Task: find the pressure that brings the lattice parameter c of Li2HfF6 (P-31m) to 4.52 Å (tolerance 0.01 Å). Method: PET-OMAD-S, program: UPET. The set of settings for which results can be obtained is limited to 0, 3, 6 and 9 GPa.

A first calculation at 0 GPa returns 4.61 Å. The current result is too high. It is known that pressure usually shortens the lattice parameters. The search therefore moves to 6 GPa, which yields 4.52 Å. The result lies within the tolerance, and the search stops here, after two runs.